Goal: among 13 crystals that contain antimony, a crystal with a maximum zone-centre phonon frequency without LO shift of 825.62 cm⁻¹ (within 30.00 cm⁻¹). Each candidate was run singly with SevenNet-l3i5+D3(BJ) in SevenNet. The table below records the volume per atom of the candidates, taken from earlier calculations.

| candidate | structure | volume per atom (Å³) |
|---|---|---|
| Y3SbO6 | R3 | 14.82 |
| Sb2Te3 | Pnma | 31.62 |
| Ga2InSb3 | P6_3mc | 30.54 |
| Al4SbAs3 | P3m1 | 24.32 |
| Al4SbAs3 | Cm | 24.58 |
| Sb2Te2O | C2/m | 26.45 |
| Li2SbOF5 | P3_1 | 10.95 |
| Bi2Sb2Te3Se3 | Cm | 30.26 |
| Sc3SbO6 | R3 | 12.45 |
| Sr2Ca2BiSbO | I4mm | 27.65 |
| Li2MgSb2O7 | I4/mmm | 11.47 |
| Ga4SbAs2P | Amm2 | 23.41 |
| Bi5SbTe5Se4 | Cm | 30.90 |

Previous results for crystals that contain antimony had shown that the maximum zone-centre phonon frequency without LO shift was mostly lower where the volume per atom was larger. This was used to pick candidates.

The search began with Sb2Te2O. Result: 520.24 cm⁻¹.

Below target, so the search went to Y3SbO6, whose volume per atom of 14.82 Å³ is smaller. Result: 578.05 cm⁻¹.

To bring the value up toward the target, a smaller volume per atom was tried: Li2SbOF5, at 10.95 Å³, which gave 844.30 cm⁻¹.

Its result lay within the tolerance, so this was the crystal looked for. The search ended after three runs.